This section identifies which of 17 crystals of space group C2/m reaches a maximum zone-centre phonon frequency without LO shift of 213.59 cm⁻¹ to within 30.00 cm⁻¹. Each candidate is calculated in turn with MACE-MPA-0 in MACE. For each candidate, the volume per atom from earlier calculations is given below.

| candidate | volume per atom (Å³) |
|---|---|
| LiGaSiO4 | 9.8 |
| YAlSi2O7 | 11.3 |
| LuYSi2O7 | 13.1 |
| LaTaGe2O6 | 15.1 |
| Ti3Pb2O8 | 14.1 |
| Cd2Sn3O8 | 14.2 |
| Fe4NiPd2Pt | 13.4 |
| Ti2W3Si4 | 14.5 |
| Ca4CSI2 | 26.8 |
| Zr2Ti2NbN5 | 11.0 |
| FeNi2B3 | 7.9 |
| Hf5As5O2 | 17.1 |
| ScMnAu4 | 18.1 |
| TaAsP | 16.9 |
| Al2FeRuO6 | 12.6 |
| Ti2NbVN4 | 9.6 |
| V5WN6 | 9.1 |

Earlier results for crystals of space group C2/m link a larger volume per atom to a lower maximum zone-centre phonon frequency without LO shift in most cases, and the candidates are chosen accordingly. As the first candidate, Zr2Ti2NbN5 has a maximum zone-centre phonon frequency without LO shift of 531.85 cm⁻¹. Being above the target, the result calls for a larger volume per atom. The next candidate, TaAsP at 16.9 Å³, gives 370.17 cm⁻¹. Since the result exceeds the target, the next candidate has a larger volume per atom. This is ScMnAu4 (18.1 Å³), which gives 218.86 cm⁻¹. This crystal meets the target, and no further candidates are examined.